### A worked example: biaxial strain in the (0001) plane and the band gap of BaZrB2O6 (R-3)

For BaZrB2O6 (R-3), we look for the biaxial strain in the (0001) plane that gives a band gap of 4.664 eV (within 0.040 eV). Calculations with PBEsol in VASP 6.6.1 will tell us. The available settings are -2, -1, 0, +1 and +2 %. No values in between can be computed here.

First try: 0 %. This gives 4.284 eV. The value is below the target. With a single point we cannot yet see the direction. We try -2 %. The result is 4.656 eV. That meets the tolerance. No further runs are needed.